Question: which of 15 crystals of two elements reaches a Young's modulus of 69.14 GPa, within 6.00 GPa? Candidates are taken one by one and calculated with PBE in GPAW 26.7.0.

For each candidate, the volume per atom is already available from earlier work. The table lists them.

| candidate | structure | volume per atom (Å³) |
|---|---|---|
| MgAl | R-3m | 19.50 |
| RbI | CsCl type | 45.22 |
| Ag3Hg | Cu3Au type | 18.91 |
| ZnS | P6_3mc | 20.16 |
| HgTe | rock salt | 28.93 |
| Ga2Co | P4/mmm | 14.68 |
| CaPt2 | cubic Laves | 19.15 |
| CuI | wurtzite | 28.52 |
| BaSe | rock salt | 37.11 |
| ZnSe | zinc blende | 23.54 |
| ZrAs | rock salt | 20.37 |
| YN | NiAs type | 15.02 |
| CuCl | rock salt | 17.05 |
| SrHg | CsCl type | 32.69 |
| CsI | CsCl type | 50.89 |

To choose among the candidates, we use what earlier results show for crystals of two elements: a larger volume per atom mostly comes with a lower Young's modulus.

For CuI, the first candidate, the result is 37.92 GPa. Since the value lies below the target, we take ZnSe, whose volume per atom is smaller at 23.54 Å³. Its result is 70.94 GPa. Since this lies within the tolerance, the search ends with this crystal.